The question here is at which strain along [001] under uniaxial stress the maximum lasting d-shell moment of Al3Co4Ge (Pmmm) reaches 0.271 μB, within 0.004 μB, and calculations with PBEsol+DMFT in w2dynamics are used to answer it. Before these calculations were made, the structures had been relaxed with a different method, PBEsol. DMFT describes the paramagnet at 600 K. The calculations, however, can be carried out only at the settings -3, -2, -1 and 0 %, and the answer must therefore be sought among these values.

The first run, at -3 %, gives 0.201 μB.

The search began at an end of the available settings, where the result proved too low. With every remaining option on the opposite side, the natural next step was -2 %, and it produced 0.216 μB.

The change was in the right direction but fell short, and a run at 0 %, further along, gives 0.287 μB.

Because the target lies between what -2 % and 0 % give, a run at the intermediate setting -1 % follows, with the result 0.270 μB.

The result falls within the tolerance of the target, and the search is complete after four runs.